Setting the density of Cr3Ga (Pm-3n) by adjusting the share of Cr replaced by Nb

Aim: find the share of Cr replaced by Nb at which Cr3Ga (Pm-3n) has a density of 8.373 g/cm³, within 0.030 g/cm³, using PBEsol in VASP. Runs are possible only at 0, 33.3, 50, 83.3 and 100 %.

A first run at 83.3 % yields 8.496 g/cm³.

Too high. One run gives no direction, so the second is at 33.3 %, giving 8.250 g/cm³.

The linear estimate from the last two runs is about 58 %, so the next run is at 50 %, the nearest setting: 8.354 g/cm³.

That is close enough to the target of 8.373 g/cm³, and the search stops after three runs.